## Screening of crystals of three elements for a chosen effective hole mass

Which of 11 crystals of three elements comes to an effective hole mass of 2.07 mₑ, within 0.08 mₑ? Calculations with optB88-vdW in CP2K, made one candidate at a time, answer this. For each candidate, the minimum direct gap was already available from earlier calculations. These values are as follows.

| candidate | structure | minimum direct gap (eV) |
|---|---|---|
| Na2Cd3Te4 | P-43m | 0.76 |
| AlGa4P5 | I-4m2 | 1.57 |
| LiCuCl2 | P4/mmm | 1.55 |
| GaBAs2 | P-4m2 | 0.60 |
| Sc2Ge2Te5 | Cm | 1.18 |
| HfSnO4 | I4_1/a | 3.13 |
| SnPbI4 | R-3m | 2.03 |
| Si7Ge4Sn3 | Cm | 0.41 |
| LiTaSe2 | P6_3/mmc | 1.38 |
| Li3NbS4 | P-43m | 2.98 |
| WMo3Se8 | Pmm2 | 1.18 |

Among crystals of three elements, a larger minimum direct gap has mostly gone with a larger effective hole mass in earlier results. This guided the choice of candidates. A first calculation for Sc2Ge2Te5 gave 0.24 mₑ. To bring the value up, I chose HfSnO4, whose minimum direct gap is larger at 3.13 eV. Its result was 2.26 mₑ. A straight line through the last two results put the target at a minimum direct gap of about 2.95 eV. Of the remaining candidates, Li3NbS4 came nearest (2.98 eV) and gave 2.02 mₑ. This crystal is the one that was sought, and the search ended after three runs.